## Which biaxial strain in the (0001) plane gives NaNbO3 (R3c) the wanted volume per atom

The question for NaNbO3 (R3c) is which biaxial strain in the (0001) plane gives a volume per atom of 12.03 Å³ within 0.02 Å³. Runs with PBEsol in Quantum ESPRESSO settle it. Calculations can be done at 0, +0.8, +1.6 and +2.4 % only, which sets the resolution of the answer.

A first run at 0 % yields 11.89 Å³. Setting +1.6 % is tried next and gives 12.15 Å³. The choice follows from the last result being too low, since stretching a crystal usually gives it more volume. Drawing a straight line through the last two points gives about +0.86 %. The nearest setting we can use, +0.8 %, yields 12.02 Å³. This is within the tolerance, so the search stops here.